This section looks for one among 10 crystals of four elements with an effective hole mass of 1.6 mₑ, within 0.1 mₑ. Candidates are calculated one at a time with GLLB-SC in GPAW 26.7.0. These calculations start from structures relaxed with PBE+D3(BJ). For each candidate, the minimum direct gap is already known from earlier calculations. The following table gives these values.

```
candidate           minimum direct gap (eV)
WMoTeSe3 (P2/m)                        1.36
Sb4Te4SeS (Cm)                         0.48
ZrHfSi2O8 (Amm2)                       6.02
HfSn3SeS7 (P3m1)                       2.01
Ga2In6Se5S3 (P3m1)                     1.10
PtSnSe2S2 (P2/m)                       0.90
Zr3SnSe7S (P3m1)                       1.44
GaInTeSe (Cm)                          0.76
Zr3HfSe7S (P3m1)                       1.59
Hf2TiSe3S3 (P3m1)                      0.73
```

Earlier work on crystals of four elements gives a rule. A larger minimum direct gap mostly means a larger effective hole mass. The search follows this rule.

1. The first candidate is PtSnSe2S2. Its effective hole mass comes out as 0.3 mₑ.
2. The value is too low. So the search moves to a larger minimum direct gap. The next candidate is ZrHfSi2O8 (6.02 eV), which gives 1.6 mₑ.

The value is close enough to 1.6 mₑ. This crystal is therefore the answer.